# Matching a target ionisation energy within films that contain magnesium

Which of 12 films that contain magnesium has an ionisation energy of 6.4 eV, within 0.1 eV? Runs with HSEsol in VASP test one candidate at a time. The crystal structures were relaxed beforehand with r2SCAN, a different method. Known values of band gap from earlier calculations are given in the table for each candidate.

| candidate | crystal structure | film | band gap (eV) |
|---|---|---|---|
| MgZn3CdSe5(100) | Imm2 | 4.1 Å | 3.133 |
| MgZn4S5(11-20) | R3m | 5.8 Å | 3.810 |
| MgSiAs2(110) | I-42d | 6.3 Å | 0.968 |
| MgZn2CdO4(010) | Amm2 | 8.0 Å | 0.646 |
| MgSb2O6(100) | P4_2/mnm | 9.4 Å | 3.360 |
| Mg2Ge(311) | antifluorite | 17.3 Å | 0.346 |
| MgZnO2(001) | I4_1/amd | 4.3 Å | 2.755 |
| MgV2O6(010) | C2/m | 6.9 Å | 4.294 |
| MgTe(001) | rock salt | 9.0 Å | 1.138 |
| MgZnSe2(10-10) | R-3m | 5.5 Å | 1.859 |
| MgCdS2(11-20) | R3m | 6.1 Å | 3.379 |
| MgCdSe2(11-20) | R-3m | 7.9 Å | 1.355 |

For films that contain magnesium, earlier results link band gap and ionisation energy. A larger band gap mostly comes with a higher ionisation energy. The choice below follows this. The first candidate, MgZn4S5(11-20), gives 6.8 eV. This is too high. The next choice is MgCdS2(11-20), whose band gap is smaller, at 3.379 eV. It gives 6.8 eV. Above the target. Next candidate: MgZn3CdSe5(100), with a smaller band gap of 3.133 eV. Result: 6.4 eV. This crystal meets the target. The search is complete.